## Pressure as a route to a target change in volume per atom in Hf2SnO6 (P-3m1)

The question here is the pressure at which Hf2SnO6 (P-3m1) attains a change in volume per atom of -3.46 %, within 0.10 %, and it is answered by calculations with PET-MAD-S 1.6+D3(BJ) in UPET 0.3.1. Runs could be performed at 2.5, 5, 7.5 and 10 GPa and at no other settings.

Starting at 2.5 GPa, the value obtained is -0.93 %. With the first run placed at the extreme end of the range and its result too high, the search could only move in one direction. 5 GPa was therefore tried next, giving -1.81 %. The last two runs, joined by a straight line, point to about 9.7 GPa. The closest available setting, 10 GPa, gives -3.46 %. That result is within the tolerance, and no further runs were needed.